Screening of films with (110) faces that contain gold for a chosen surface energy

This search looks through 8 films with (110) faces that contain gold for a surface energy of 1.085 J/m², within 0.020 J/m². I ran PET-OMat-S calculations in UPET 0.3.1 for one candidate after another.

From earlier calculations I already have the mean nearest-neighbour distance for every candidate, as shown in the following table.

| candidate | crystal structure | film | mean nearest-neighbour distance (Å) |
|---|---|---|---|
| AuSn(110) | P4/mmm | 19.5 Å | 3.0369 |
| MgAu(110) | CsCl type | 4.6 Å | 2.8249 |
| MnAu4(110) | I4/m | 9.1 Å | 2.7920 |
| Ga2Au(110) | antifluorite | 6.6 Å | 2.6562 |
| La2ZnAu(110) | P4/mmm | 10.7 Å | 3.1198 |
| LuAu(110) | CsCl type | 7.4 Å | 2.9711 |
| CoAu(110) | P4/mmm | 7.8 Å | 2.5796 |
| Mn2AlAu(110) | Pmmm | 4.5 Å | 2.6634 |

Among films with (110) faces that contain gold, earlier results indicate that a larger mean nearest-neighbour distance usually comes with a lower surface energy. This tells me which candidate to try. I began with AuSn(110), whose surface energy I calculated as 0.390 J/m². The result is below the target. Next came CoAu(110), with a smaller mean nearest-neighbour distance of 2.5796 Å, which gave 1.313 J/m². The two latest results, joined by a straight line, point to a mean nearest-neighbour distance of roughly 2.6926 Å. I chose Mn2AlAu(110), whose mean nearest-neighbour distance of 2.6634 Å is closest, and got 1.225 J/m². Linear estimate: mean nearest-neighbour distance of about 2.7967 Å. Nearest remaining candidate: MnAu4(110), 2.7920 Å. Result: 1.004 J/m². The search closes without a match. Judging by the guiding rule and what I have computed so far, the mean nearest-neighbour distance of the wanted crystal should be between 2.6634 Å and 2.7920 Å. Among the candidates I have not yet tried, none lies in this window. The nearest value I obtained was MnAu4(110)'s, at 1.004 J/m².